**The biaxial strain in the (0001) plane required for a given minimum direct gap of WSeS (P6_3mc)**

For WSeS (P6_3mc), the biaxial strain in the (0001) plane is sought at which the minimum direct gap equals 1.69 eV, within 0.03 eV. Calculations with r2SCAN, carried out in GPAW, provide the answer. Before these calculations, the structures were relaxed with a different method, PBE+D3(BJ). Calculations can be performed only at the following settings: -2, -1, 0, +1 and +2 %.

Starting at 0 %, one obtains 1.84 eV.

As the result is too high and its dependence on the setting is not yet known, a second run is carried out at +1 %. The value obtained is 1.71 eV.

The target is reached at +1 %, with 1.71 eV. A total of two runs was needed.